In this exercise we look for the biaxial strain in the (0001) plane at which CoNi3Si8 (R-3m) has a volume per atom of 12.79 Å³, within 0.02 Å³. The calculations are done with PET-MAD-S 1.6 in UPET. In this exercise the calculations can be carried out only at the settings -0.5, 0, +0.5 and +1 %, so the answer must be chosen from among these values.

Our first run is made at 0 %, and it gives 12.75 Å³. So far the value is too low. Since stretching a crystal usually gives it more volume, the next setting should lie on the side that corrects this, and we therefore try +1 %, which gives 12.93 Å³. The target therefore lies between the results at 0 % and +1 %, so the next run is at +0.5 %, which lies between them. It gives 12.84 Å³. No available setting meets the tolerance. The target of 12.79 Å³ lies between the results for the neighbouring settings 0 % and +0.5 %, but both miss it by too much. Of the two, 0 % comes closest, giving 12.75 Å³, and a straight-line interpolation between them places the target at about +0.22 %.